**Target effective electron mass within crystals that contain gallium**

Among 11 crystals that contain gallium, one with an effective electron mass of 0.129 mₑ within 0.010 mₑ is sought. PBE calculations in GPAW 26.7.0, one candidate at a time. The structures used had been relaxed with PBEsol. Known band gaps of the candidates, taken from earlier calculations, are listed below.

```
candidate	structure	band gap (eV)
AlGa7As6P2	Cm	0.90
ScGaCu2Se4	I-4	1.03
MgZnGa4O8	F-43m	2.94
Al2Ga2Bi2S9	Pbam	1.25
AlGaInSb3	Cm	0.35
Ga2InAsP2	P3m1	0.76
AlGa2In2N5	Imm2	0.96
Ga8SbAs6P	Pmm2	0.42
AlGa6InO12	P1	2.21
AlGaIn2S6	P1	1.47
GaHO2	Pmn2_1	3.46
```

Previous results for crystals that contain gallium mostly pair a larger band gap with a larger effective electron mass, and candidates are chosen accordingly.

First candidate: AlGa6InO12, 0.243 mₑ. The value is above the target, so the next candidate has a smaller band gap. This is AlGaIn2S6 (1.47 eV), which gives 0.255 mₑ. For AlGaIn2S6 the value went the wrong way, so band gap is not the only factor. Continuing. To come down, we choose AlGa7As6P2, whose band gap is smaller, at 0.90 eV. Its result is 0.068 mₑ. Linear estimate for band gap: about 1.09 eV. Next ScGaCu2Se4, the nearest remaining at 1.03 eV: 0.770 mₑ. The result is too high, which points to a smaller band gap. The next candidate is therefore AlGa2In2N5, with a band gap of 0.96 eV, and it gives 0.126 mₑ. This crystal is the one looked for, and the search ends here.